At which biaxial strain in the (001) plane does the net spin moment per atom of CoNiPdRu (Pmmm) reach 1.093 μB, within 0.007 μB? Calculations with PBE in Quantum ESPRESSO answer this. Each candidate setting must come from this list: -3, -1.5, 0, +1.5 and +3 %.

The first run, at +3 %, gives 1.150 μB. The search starts at an extreme setting, and the value there is too high. That leaves only one direction to go. Setting 0 % comes next and yields 1.097 μB. This result lies close enough to the target of 1.093 μB, and the search ends after two runs.